# Matching a target volume per atom within crystals of three elements

The task is to find, among 14 crystals of three elements, one with a volume per atom of 12.957 Å³ within 0.400 Å³. Each candidate is calculated in turn with PBEsol in VASP.

The table gives the known mean atomic mass of the candidates:

<table>
<tr><th>candidate</th><th>structure</th><th>mean atomic mass (u)</th></tr>
<tr><td>ScAuGe</td><td>half-Heusler</td><td>105</td></tr>
<tr><td>InMo6Se8</td><td>R-3</td><td>88</td></tr>
<tr><td>CoSiGe</td><td>P6_3/mmc</td><td>53</td></tr>
<tr><td>Cr3WO8</td><td>Cmmm</td><td>39</td></tr>
<tr><td>HfMoC</td><td>P3m1</td><td>95</td></tr>
<tr><td>ZnN2O6</td><td>Pa-3</td><td>21</td></tr>
<tr><td>LaPbTe2</td><td>P4/mmm</td><td>150</td></tr>
<tr><td>Zr2CN</td><td>Pmmn</td><td>52</td></tr>
<tr><td>RbCuO</td><td>I4/mmm</td><td>55</td></tr>
<tr><td>ZrTiCu</td><td>I4mm</td><td>68</td></tr>
<tr><td>Ti4CN</td><td>I-4m2</td><td>36</td></tr>
<tr><td>Cu2AgRh</td><td>P4/mmm</td><td>84</td></tr>
<tr><td>Y3MnO6</td><td>P-62m</td><td>42</td></tr>
<tr><td>Cu5AgSn2</td><td>Pmm2</td><td>83</td></tr>
</table>

Since earlier results for crystals of three elements mostly pair a higher mean atomic mass with a larger volume per atom, this trend directs the search.

The search begins with LaPbTe2, which gives 33.480 Å³. Above the target: a lower mean atomic mass is needed, and Ti4CN, at 36 u, gives 12.688 Å³. Match found. The search is complete after two runs.